Which strain along [0001] under uniaxial stress brings the mean nearest-neighbour distance of EuPbTe2 (R-3m) to 3.290 Å, within 0.001 Å? PET-OMat-S calculations in UPET 0.3.1 give the answer. Settings are limited to -0.8, 0, +0.8 and +1.6 %.

Starting at 0 % gives 3.293 Å.

The current result is too high. This points to −0.8 %, because stretching a crystal usually moves its atoms apart, and the run at −0.8 % gives 3.291 Å.

That is close enough to the target of 3.290 Å, and the search stops after two runs.